Finding the right pressure for a target lattice parameter a of YMg3Si2 (P6/mmm)

Using PBEsol in VASP, we search for the pressure that gives YMg3Si2 (P6/mmm) a lattice parameter a of 5.698 Å, within a tolerance of 0.003 Å. Only the settings 0, 0.5, 1 and 1.5 GPa can actually be computed here.

Our first calculation is at 0 GPa, and it gives 5.718 Å.

We are too high at the moment. Recall that pressure usually shortens the lattice parameters. Following that, we try 0.5 GPa next, which gives 5.699 Å. This is within the tolerance, and no further runs are needed.